# Searching among crystals that contain iridium for a chosen Fermi velocity

Which of 12 crystals that contain iridium comes to a Fermi velocity of 3.381 ×10⁵ m/s, within 0.100 ×10⁵ m/s, is found by calculating the candidates one after another with vdW-DF-cx in SIESTA.

Here is the volume per atom for each candidate, as found in earlier calculations.

```
candidate           volume per atom (Å³)
AlIr (CsCl type)                   13.57
CuIr (P4/mmm)                      13.08
InCuAgIr (Pmmm)                    15.59
TaIrWMo (F-43m)                    15.78
TaIr3 (Cu3Au type)                 14.75
RhIr (P4/mmm)                      13.87
HfIr3 (Cu3Au type)                 15.24
LiIn2Ir (Heusler)                  17.24
NbIr (P4/mmm)                      15.67
MgIr2Ge (Heusler)                  14.36
NbIr3 (Cu3Au type)                 14.73
CuIr (R-3m)                        13.04
```

For crystals that contain iridium, earlier results suggest a useful rule: where the volume per atom is larger, the Fermi velocity is mostly higher too. This helps decide which candidate to try.

1. For NbIr3, tried first, the Fermi velocity is 6.129 ×10⁵ m/s.
2. This is too high, so the next candidate should have a smaller volume per atom: CuIr (P4/mmm), with 13.08 Å³. It gives 3.374 ×10⁵ m/s.

The target of 3.381 ×10⁵ m/s has now been reached closely enough, and this crystal ends the search after two runs.